Our target is a formation energy of -0.5964 eV/atom for Ti3Se5S (single layer), within 0.0200 eV/atom. We vary the share of Ti replaced by W and calculate each setting with PBE in the unnamed code. Here the calculation accepts only a few settings, namely 0, 33.3, 66.7 and 100 %.

We begin at 66.7 %, which gives -0.7215 eV/atom. We fall short of the target, but one point does not tell us which way to move. A second run at 100 % gives -0.6042 eV/atom. We are now within the tolerance, so no further run is needed. The search takes two runs in total.